Finding the pressure that gives ReSeS (P6_3mc) a chosen density

The density of ReSeS (P6_3mc) is to be brought to 9.250 g/cm³, within 0.030 g/cm³, by a suitable choice of pressure. The calculations use PBE+D3(BJ) in GPAW. Calculations can be run only at the settings 0, 1, 2, 3 and 4 GPa, so the answer has to be taken from among these values.

The first run, at 4 GPa, gives 9.848 g/cm³.
It is known that pressure raises the density. As the value obtained so far is too high, the search moves to 3 GPa, and the result there is 9.713 g/cm³.
The last two results, joined by a straight line, reach the target at about -0.4 GPa. A run at 0 GPa, the nearest setting, gives 9.260 g/cm³.
The result lies within the tolerance, and the search stops here.